### Finding the pressure that gives Si11Sn (Cm) a target density

We determine the pressure at which Si11Sn (Cm) has a density of 2.793 g/cm³. The tolerance is 0.010 g/cm³. Calculations use PBE as implemented in VASP 6.6.1. Calculations are available only at 0, 2, 4, 6 and 8 GPa.

We begin with 4 GPa, which gives 2.668 g/cm³. The result to date is too low. The next step follows from the fact that pressure raises the density. Setting 8 GPa gives 2.786 g/cm³. This is within the tolerance, so no further run is needed.